Finding the biaxial strain in the (0001) plane that gives ZnSnO3 (R32) a set volume per atom

Goal: a volume per atom of 11.27 Å³ ± 0.03 Å³ for ZnSnO3 (R32), by varying the biaxial strain in the (0001) plane. Calculations: PET-OMAD-S, UPET 0.3.1. Only the settings -2.4, -1.2, 0, +1.2 and +2.4 % are available for runs.

The run at +2.4 % comes out at 11.70 Å³. So far the value is too high, and stretching a crystal usually gives it more volume. This points to 0 %, giving 11.40 Å³.

Drawing a straight line through the last two results gives roughly -1.0 %. The closest setting, -1.2 %, yields 11.26 Å³. This is within the tolerance of the target, so the search ends.